**Finding the share of Sn replaced by Ru that gives BaSnO3 (cubic perovskite) the wanted lattice parameter a**

We look for the share of Sn replaced by Ru at which BaSnO3 (cubic perovskite) has a lattice parameter a of 4.1365 Å, within 0.0070 Å, and run PBEsol calculations in VASP 6.6.1 to find it. We can run the calculations only at 0, 33.3, 66.7 and 100 %.

The first run, at 100 %, gives 3.9891 Å. Our first run sits at an extreme setting, and its value comes out too low. Only settings on one side remain, so we try 66.7 % next, which gives 4.0412 Å.

Fitting a straight line to the last two runs puts the target near 6 %. We take 0 %, the closest setting, which yields 4.1350 Å. The result falls within the tolerance, and we stop after three runs.